At which strain along [001] under uniaxial stress the mean nearest-neighbour distance of TiTaW (Imma) comes to 2.727 Å, within 0.002 Å, is settled here by calculations with SevenNet-l3i5 in SevenNet. Only the settings -3.6, -2.4, -1.2 and 0 % were available for the runs.

At 0 %, the first run yields 2.743 Å. It is known that stretching a crystal usually moves its atoms apart. With the present value too high, the next run therefore uses −1.2 %, which yields 2.728 Å. With this value inside the tolerance, the search is complete after two runs.